The question was at which biaxial strain in the (0001) plane the volume per atom of GaBPN (P-6m2) reached 15.231 Å³, within 0.020 Å³. We answered it with LDA calculations in Quantum ESPRESSO. The answer had to come from runs at -1, -0.5, 0, +0.5 and +1 %. Those were the only settings allowed.

We started at 0 %. The result was 15.113 Å³. The current value was too low. The next step followed from the fact that stretching a crystal usually gives it more volume. We chose +0.5 %. It gave 15.239 Å³. The result was close enough to the target of 15.231 Å³. The search ended after two runs.